To find the thickness of a film with (001) faces that brings the electron affinity of CdO (rock salt) to 4.82 eV within 0.01 eV, runs with r2SCAN in VASP 6.6.1 are made at several settings. Runs could be performed at 4.7, 9.4, 14.1 and 18.8 Å and at no other settings.

The first run, at 4.7 Å, gives 4.64 eV. With the first run placed at the extreme end of the range and its result too low, the search could only move in one direction. 14.1 Å was therefore tried next, giving 4.82 eV. That result is within the tolerance, and no further runs were needed.